HfMoCN (P-6): vary pressure until the density is 10.95 g/cm³ (tolerance 0.02 g/cm³). Calculated with r2SCAN using VASP 6.6.1. Runs are available only at 0, 4, 8 and 12 GPa.

At 0 GPa: 10.50 g/cm³. Value so far is too low. Since pressure raises the density, the next setting is 4 GPa, which gives 10.66 g/cm³. A line through the last two results gives about 11.2 GPa. Nearest setting is 12 GPa, result 10.95 g/cm³. That meets the tolerance. No further runs needed.